This page records a search for the strain along [001] under uniaxial stress at which the density of Hf4CoP (P4/mcc) comes to 12.913 g/cm³, with a tolerance of 0.007 g/cm³. All runs use PBEsol in VASP. Only the settings -2.25, -1.5, -0.75 and 0 % are available for runs.

Starting at 0 %, the result is 12.861 g/cm³. The current value is too low. It is known that stretching a crystal usually lowers its density, so -1.5 % is the sensible next step. The run at -1.5 % gives 12.959 g/cm³. A straight line through the last two runs reaches the target at about -0.80 %. The nearest available setting is -0.75 %, which gives 12.911 g/cm³. The result lies within the tolerance, which ends the search after three runs.